# Locating a crystal with a set volume per atom among crystals of space group R-3m

Of 14 crystals of space group R-3m, which reaches a volume per atom of 22.77 Å³, within 0.70 Å³? Calculations with r2SCAN+D3(BJ) in VASP answer this, one candidate at a time. Each candidate is listed with its known mean atomic mass:

| candidate | mean atomic mass (u) |
|---|---|
| SnTe2 | 125 |
| Ca2N | 31 |
| Se | 79 |
| ZnCdC2N4 | 32 |
| MgGeP2 | 40 |
| Bi2S3 | 103 |
| GaAgO2 | 52 |
| Al2TeSe2 | 68 |
| ZnCN2 | 26 |
| MgGeSb2 | 85 |
| K2SeBr3Cl3 | 56 |
| Sb2Se3 | 96 |
| GaTe | 99 |
| MgGeAs2 | 62 |

Among crystals of space group R-3m, those with a higher mean atomic mass have mostly had a larger volume per atom in earlier results, and the search uses this.

1. The first candidate is ZnCdC2N4, with a volume per atom of 11.80 Å³.
2. The value falls short of the target, so the next candidate has a higher mean atomic mass. Se, at 79 u, gives 25.74 Å³.
3. The last two results, joined by a straight line, suggest a mean atomic mass of about 69 u. The nearest candidate still available is Al2TeSe2 at 68 u. It gives 23.14 Å³.

This meets the target within the tolerance, so the search ends here with this crystal.